## Mean nearest-neighbour distance of Si2GeSn (P-4m2) versus biaxial strain in the (001) plane: search for a target value

Runs with CHGNet 0.3.0 in the chgnet package determine at which biaxial strain in the (001) plane the mean nearest-neighbour distance of Si2GeSn (P-4m2) comes to 2.501 Å, within 0.001 Å. Results can be obtained for -2, -1, 0, +1 and +2 %, but not for intermediate or other settings.

At 0 %, the first run yields 2.489 Å. The result so far is too low. The search continues on the side indicated by the fact that stretching a crystal usually moves its atoms apart, with +2 % giving 2.503 Å. The results at 0 % and +2 % bracket the target. A run at +1 %, between them, gives 2.496 Å. The target of 2.501 Å lies between the results for +1 % and +2 %, which are neighbouring settings, yet neither result is within tolerance. The search ends without a match. The nearest result, 2.503 Å, comes from +2 %. Linear interpolation places the target at about +1.7 %.